To find a crystal among 11 crystals that contain indium with an elastic constant C13 of 72.1 GPa (within 3.0 GPa), I calculated candidates one at a time using PBEsol in the unnamed plane-wave code. The table below lists the volume per atom of each candidate, as known from earlier calculations.

| candidate | structure | volume per atom (Å³) |
|---|---|---|
| YGa2InN4 | P3m1 | 14.0 |
| GaInP2 | P-4m2 | 22.7 |
| Ga2InN3 | I-4m2 | 12.6 |
| AlIn3P3N | P3m1 | 21.5 |
| Al3InO6 | R-3 | 10.1 |
| Li2InBS4 | I-4 | 18.5 |
| In7Sb2As4P | R3m | 29.6 |
| In2CuAsTe2 | I-4m2 | 29.1 |
| In2O3 | R-3c | 12.8 |
| Ca4In4Sb3As | R3m | 29.6 |
| Ti6AlInC2 | P4/mmm | 14.5 |

Among crystals that contain indium, a larger volume per atom mostly goes with a lower elastic constant C13, at least in earlier results. That is a useful guide here.

The first candidate is GaInP2, and its elastic constant C13 comes out as 56.7 GPa. The value falls short, so the choice falls on Li2InBS4, which has a smaller volume per atom of 18.5 Å³. It gives 45.6 GPa. Against expectation, Li2InBS4 lands further from the target, which shows that volume per atom isn't the only factor. To bring the value up, In2O3 is next, as its volume per atom is smaller (12.8 Å³). The result is 113.2 GPa. Based on a straight line through the previous two results, a volume per atom of about 16.3 Å³ should do it. That makes Ti6AlInC2 (14.5 Å³) the best choice left, and it gives 73.5 GPa. With that, the search is over, since this crystal meets the target within tolerance.